Finding a crystal with a target mean nearest-neighbour distance among crystals that contain aluminium

I looked for a crystal among 11 crystals that contain aluminium whose mean nearest-neighbour distance is 2.517 Å to within 0.020 Å, computing one at a time with LDA in CP2K.

The table gives the mean atomic mass, known beforehand for all candidates.

```
candidate  structure  mean atomic mass (u)
ZnAlInO4        Imma                    39
AlGa2InP4       Amm2                    51
AlB3P4          Amm2                    23
AlBN2         Pmc2_1                    16
TiAlCo2       P4/mmm                    48
Sc3AlN4         Amm2                    27
AlB2As3        P-6m2                    46
AlNi            Cmcm                    43
VAl          WC type                    39
Ga3AlAs4        Amm2                    67
Al4Sb3P         Pmm2                    63
```

Among crystals that contain aluminium, those with a higher mean atomic mass have mostly had a larger mean nearest-neighbour distance in earlier results. That guides which candidate to try. I started with AlB3P4. Its mean nearest-neighbour distance comes out as 2.006 Å. Fell short. Next, TiAlCo2, whose mean atomic mass is higher at 48 u, gives 2.470 Å. Linear estimate: the target sits at a mean atomic mass near 51 u. Of the remaining candidates, AlGa2InP4 (51 u) is closest, giving 2.364 Å. That went against the rule of thumb: AlGa2InP4 is further from the target, so more than the mean atomic mass matters. As the value fell short of the target, Al4Sb3P, whose mean atomic mass is higher at 63 u, was calculated next and gave 2.504 Å. Al4Sb3P meets the target with 2.504 Å, against 2.517 Å, after four runs.